This section locates the strain along [11-20] under uniaxial stress at which the calculated mean nearest-neighbour distance of CoNiAs2 (P-3m1) equals 2.409 Å, within 0.001 Å. All runs use PBE in the unnamed plane-wave code. Calculations are available only at -2.4, -1.6, -0.8 and 0 %.

The search begins at 0 %, with a result of 2.419 Å. −0.8 % is chosen next because the value is too high and stretching a crystal usually moves its atoms apart. This run gives 2.416 Å.

A linear estimate from the last two points places the target near −2.67 %. We run the closest setting, −2.4 %, and obtain 2.409 Å. This value falls inside the tolerance, which concludes the search.